# A crystal with a given longitudinal speed of sound among crystals of 5 elements

Among 11 crystals of 5 elements, one with a longitudinal speed of sound of 5.054 km/s (tolerance 0.100 km/s) is sought. Each candidate is calculated in turn with MACE-MPA-0 in MACE 0.3.16. The table lists the volume per atom of every candidate, as known from earlier calculations.

\begin{tabular}{lrr}
\hline
candidate & structure & volume per atom (Å³) \\
\hline
ZnAl3GaCdO8 & R3m & 10.5 \\
Si4Ge3Sn3PbC5 & Pm & 17.5 \\
Bi2Sb2Te4SeS & Cm & 33.5 \\
Al2Ga2GeSb2Te & C2 & 28.6 \\
LaY3Si6N8O6 & Cm & 12.3 \\
Li2Sc2SiGe3O12 & P1 & 12.3 \\
Y2Sc2AlInAs6 & P2/m & 22.4 \\
Ti5NiSiPbB & Pm & 15.2 \\
Zr2Ta2PC2N & P4/mmm & 12.8 \\
Y3ScGaInN6 & Cm & 13.1 \\
Li3ScMo2As2O14 & P-1 & 12.5 \\
\hline
\end{tabular}

Earlier results for crystals of 5 elements show that those with a larger volume per atom mostly have a lower longitudinal speed of sound. This guides the choice.

1. Start with Li2Sc2SiGe3O12: 6.589 km/s.
2. The result is too high. Si4Ge3Sn3PbC5, with the larger volume per atom of 17.5 Å³, follows and gives 4.843 km/s.
3. Linear estimate from the last two results: volume per atom about 16.9 Å³. Closest remaining: Ti5NiSiPbB at 15.2 Å³, result 5.847 km/s.

The search closes without a find. Between 15.2 Å³ and 17.5 Å³, where the results and the guiding rule put the volume per atom of the wanted crystal, there is no untried candidate. Of all results, the one for Si4Ge3Sn3PbC5 came closest, at 4.843 km/s.